## Selecting from crystals that contain indium by mean nearest-neighbour distance

Calculations with PBE+D2 in Quantum ESPRESSO 7.5 were run on 12 crystals that contain indium, one at a time, to find one whose mean nearest-neighbour distance reached 1.95 Å within 0.02 Å.

Candidates, with their mean atomic mass already known:

```json
[
  {"candidate": "Al3InN4", "structure": "P-43m", "mean atomic mass (u)": 31},
  {"candidate": "YInN2", "structure": "P4/mmm", "mean atomic mass (u)": 58},
  {"candidate": "Sr2InPO6", "structure": "Fm-3m", "mean atomic mass (u)": 42},
  {"candidate": "GaIn2AsP2", "structure": "Imm2", "mean atomic mass (u)": 73},
  {"candidate": "AlIn3N4", "structure": "P-43m", "mean atomic mass (u)": 53},
  {"candidate": "Y2ScInN4", "structure": "I-4m2", "mean atomic mass (u)": 49},
  {"candidate": "InAlN2", "structure": "R3m", "mean atomic mass (u)": 42},
  {"candidate": "GaIn2Sb2As", "structure": "Imm2", "mean atomic mass (u)": 103},
  {"candidate": "ScAl2InN4", "structure": "I-4m2", "mean atomic mass (u)": 34},
  {"candidate": "InAlN2", "structure": "P-4m2", "mean atomic mass (u)": 42},
  {"candidate": "Sr2VInO6", "structure": "Fm-3m", "mean atomic mass (u)": 44},
  {"candidate": "InCuO2", "structure": "P6_3/mmc", "mean atomic mass (u)": 53}
]
```

For crystals that contain indium, earlier results showed mean atomic mass and mean nearest-neighbour distance rising together: where the mean atomic mass was higher, the mean nearest-neighbour distance was mostly larger as well. The candidates were chosen accordingly.

Run 1 was on ScAl2InN4. The mean nearest-neighbour distance came to 2.04 Å. Too high, so a crystal with a lower mean atomic mass was taken next: Al3InN4 (mean atomic mass 31 u). It gave 1.95 Å. That matched the target of 1.95 Å within the tolerance, and the search among crystals stopped here.